Screening of crystals that contain barium by volume per atom

Which of 13 crystals that contain barium has a volume per atom of 36.19 Å³, within 0.90 Å³? Candidates were calculated one at a time with BLYP in SIESTA.

For all candidates the mean atomic mass was known in advance:

\begin{tabular}{lr}
\hline
candidate & mean atomic mass (u) \\
\hline
Ba3MgO (Pm-3m) & 90 \\
Ba2ZrSnO6 (P4/mmm) & 58 \\
Ba2LaNbO6 (Fm-3m) & 60 \\
BaTiO3 (cubic perovskite) & 47 \\
Ba2ZrTiO6 (Fm-3m) & 51 \\
Ba2NbSnO6 (P4/mmm) & 58 \\
Ba2YNbO6 (Fm-3m) & 55 \\
BaCaHf2O6 (P4/mmm) & 63 \\
BaCaSn2O6 (P4/mmm) & 51 \\
Ba2ScNbO6 (Fm-3m) & 51 \\
BaHfSi3O9 (P-6c2) & 39 \\
BaSrTi2O6 (I4mm) & 42 \\
BaLi (CsCl type) & 72 \\
\hline
\end{tabular}

For crystals that contain barium, a higher mean atomic mass had mostly gone with a larger volume per atom in earlier results, and this was used to decide which candidate to try.

The first candidate was Ba2NbSnO6, with a volume per atom of 15.72 Å³. Too low, so the search moved to a higher mean atomic mass, choosing Ba3MgO at 90 u. It gave 36.60 Å³. This one fell within the tolerance and was taken as the result of the search for 36.19 Å³.